Which of 12 films that contain niobium has a density of states near the Fermi level of 1.186 states/eV per atom, to within 0.030 states/eV per atom? Calculations with PBE in VASP 6.6.1, one candidate at a time, answer this. The table below lists the mean nearest-neighbour distance for each candidate, taken from earlier calculations.

```
candidate,crystal structure,film,mean nearest-neighbour distance (Å)
TiNbN2(001),I4_1/amd,6.5 Å,2.0865
ZrNbZn2(010),Amm2,4.7 Å,2.6105
Nb2Mn(0001),–,"11 Å, Nb at the surface",2.6375
NbNi3(100),Pmmn,8.5 Å,2.5152
TaNb(110),–,"9 Å, Nb at the surface",2.7809
Ti2Nb4C3(10-10),–,"8 Å, Ti at the surface",2.1342
TiNb3Mn2(0001),–,"11 Å, Ti at the surface",2.6359
TiNbAl6(010),C2/m,3.8 Å,2.6652
Nb2CS(010),Imm2,7.9 Å,2.2624
Zr3NbC4(11-20),R-3m,8.2 Å,2.2115
Nb3W3S2O10(010),–,"11 Å, S at the surface",2.0264
Nb2WMo2(101),I4/mmm,9.4 Å,2.6551
```

Previous results for films that contain niobium point to a trend: a larger mean nearest-neighbour distance mostly comes with a higher density of states near the Fermi level. The search follows this trend.

The search begins with NbNi3(100), giving 0.745 states/eV per atom. The result is too low. Choosing a larger mean nearest-neighbour distance, we take TaNb(110), whose mean nearest-neighbour distance is 2.7809 Å, and get 1.208 states/eV per atom. That matches the target of 1.186 states/eV per atom, and the search stops after two runs.